# Searching among crystals that contain magnesium for a chosen minimum direct gap

The question here is which of 10 crystals that contain magnesium has a minimum direct gap of 3.2 eV, to within 0.1 eV. I calculated the minimum direct gap of the candidates one after another with PBEsol, using the unnamed plane-wave code. From earlier calculations, I compiled the formation energy of all candidates, as listed below.

| candidate | structure | formation energy (eV/atom) |
|---|---|---|
| Mg2SeS | I-42d | −1.3139 |
| MgSb2O6 | C2/m | −1.6220 |
| Mg2C | antifluorite | 0.2427 |
| MgAlPO5 | P2_1/c | −2.7670 |
| MgCdSi2P4 | I-4 | −0.3170 |
| Mg2Zn3Se5 | R3m | −0.8721 |
| Mg5ZnO6 | Cm | −2.4895 |
| MgCdO2 | R-3m | −1.8712 |
| MgInAsSe | R3m | −0.6476 |
| Li4Mg2SiGeO8 | Pm | −2.4349 |

Among crystals that contain magnesium, a higher formation energy has in earlier calculations mostly gone together with a smaller minimum direct gap, and I relied on this to choose the next candidate.

I started the search with MgSb2O6, whose minimum direct gap came out as 1.4 eV.

The result lies below the target, which calls for a lower formation energy. I took Mg5ZnO6, at −2.4895 eV/atom, and its calculation gave 2.9 eV.

Drawing a straight line through the two most recent points, I expect the target at a formation energy of roughly −2.6630 eV/atom. I therefore calculated MgAlPO5, whose formation energy of −2.7670 eV/atom is the closest left, and obtained 5.2 eV.

The search did not yield a crystal with the target value of 3.2 eV. From the trend in my results and the rule I followed, the formation energy of such a crystal should lie between −2.7670 eV/atom and −2.4895 eV/atom, but no candidate that I have not yet computed falls there. The closest was Mg5ZnO6, with 2.9 eV.